I looked for the biaxial strain in the (0001) plane at which the maximum zone-centre phonon frequency without LO shift of TiSnS4 (P-3m1) hits 368.4 cm⁻¹ (tolerance 1.0 cm⁻¹), using LDA in CP2K. Runs are only available at -1.6, -0.8, 0, +0.8 and +1.6 %.

I started at 0 % and got 373.9 cm⁻¹. Too high, but one run can't show which way to move. A second run at +1.6 %: 363.1 cm⁻¹.

A straight line through the last two runs reaches the target at about +0.81 %. The nearest available setting is +0.8 %, which gives 368.5 cm⁻¹. That is close enough, so the search stops after three runs.